## Finding the pressure that gives Sc2Sb2Te3Se3 (Pm) its target minimum direct gap

We want the pressure at which the minimum direct gap of Sc2Sb2Te3Se3 (Pm) comes to 0.53 eV, give or take 0.01 eV. Calculations with r2SCAN+D3(BJ) in GPAW should tell us. For this study, runs are limited to 0, 1, 2 and 4 GPa, with nothing in between.

At 0 GPa, the first result is 0.56 eV.

Too high at the very first setting, which was already at the edge of the range. So the search can only continue on one side, and 2 GPa is the next stop. It returns 0.49 eV.

The straight line through the two most recent runs hits the target around 0.9 GPa. At 1 GPa, the nearest available setting, we get 0.53 eV.

Good enough: it is inside the tolerance band around 0.53 eV, so no further runs are needed.

All of the runs mentioned so far are summarised below, in the sequence in which they were made.

```
pressure (GPa)  minimum direct gap (eV)
0                                  0.56
2                                  0.49
1                                  0.53
```